We want to find the strain along [100] under uniaxial stress at which the volume per atom of Ni3PtSi3Ge (Pm) reaches 13.07 Å³, within 0.01 Å³. We answer this with calculations using PBEsol in VASP 6.6.1. Only the following settings are possible for the runs: -3, -1.5, 0, +1.5 and +3 %.

We start at 0 %. The result is 12.95 Å³.

It is known that stretching a crystal usually gives it more volume. The current value is too low, so the next setting was +3 %. This run gave 13.07 Å³. This result is within the tolerance. The search took two runs in total.